At what biaxial strain in the (0001) plane does the density of MgZn5O6 (P3m1) come to 5.209 g/cm³, within 0.010 g/cm³? This is answered by calculations with PET-OMAD-S, carried out in UPET 0.3.1. The data set contains runs for -1, 0, +1 and +2 %, and for no other settings.

The search starts at 0 %, where the result is 5.232 g/cm³.

At this point the value is too high. The search continues on the side given by the fact that stretching a crystal usually lowers its density, which leads to +1 % and a result of 5.182 g/cm³. The search ends without a match. Of the available settings, 0 % and +1 % are neighbours, and their results fall on either side of 5.209 g/cm³. Neither lies within the tolerance. The nearer one is 0 %, at 5.232 g/cm³. Interpolating linearly between them gives about +0.5 % for the target.